Screening crystals that contain lithium for a chosen value of the formation energy

To find which of 11 crystals that contain lithium reaches a formation energy of -1.824 eV/atom within 0.090 eV/atom, the candidates are calculated one by one with SevenNet-0 in SevenNet 0.13.0. From earlier calculations, the mean nearest-neighbour distance is available for every candidate. These values appear in the table that follows.

| candidate | structure | mean nearest-neighbour distance (Å) |
|---|---|---|
| Li2InCd | Heusler | 2.90 |
| Li2MgSnSe2S2 | Pc | 2.47 |
| KLiNb2O6 | R32 | 2.11 |
| LiPd2BiO4 | P4/nmm | 2.02 |
| Li2SiO3 | Cmc2_1 | 1.74 |
| LiAl | Fd-3m | 2.75 |
| Li4CuAgAu2O4 | Fmm2 | 1.98 |
| LiCS2 | P2_1/c | 1.86 |
| Li2NbSbO6 | R3 | 1.99 |
| Li6BrClO2 | P4/mmm | 2.13 |
| SrLiAlF6 | P-31c | 1.93 |

Earlier results for crystals that contain lithium show that those with a larger mean nearest-neighbour distance mostly have a higher formation energy. This guides the choice among the candidates. With KLiNb2O6 as the first candidate, the result is -2.417 eV/atom. With the value too low, Li2MgSnSe2S2 follows, having a larger mean nearest-neighbour distance of 2.47 Å. It gives -1.004 eV/atom. From a straight line through the last two points, a mean nearest-neighbour distance of about 2.26 Å should meet the target. The nearest candidate left is Li6BrClO2, at 2.13 Å, giving -1.784 eV/atom. The tolerance is satisfied, which identifies this crystal as the one the search was looking for.